The task is to find the pressure at which SrCaSn2O6 (P4/mmm) has a volume per atom of 12.8 Å³, give or take 0.1 Å³. We use rigid-ion Morse in LAMMPS and try one setting after another. Only 0, 4, 8 and 12 GPa are available as settings for the runs, and any answer must be chosen from among them.

At 0 GPa, the starting point of the search, the result is 13.2 Å³. Because the current value is too high, we need to push it the other way. Here a basic physical fact helps: pressure lowers the volume per atom. Following it, we choose 8 GPa and obtain 12.6 Å³. If we draw a straight line through the two most recent results, it meets the target near 5.3 GPa. We therefore run at 4 GPa, the closest available setting, and get 12.9 Å³. This is close enough to 12.8 Å³ to count as a match, so no further runs are needed. In total we made three runs.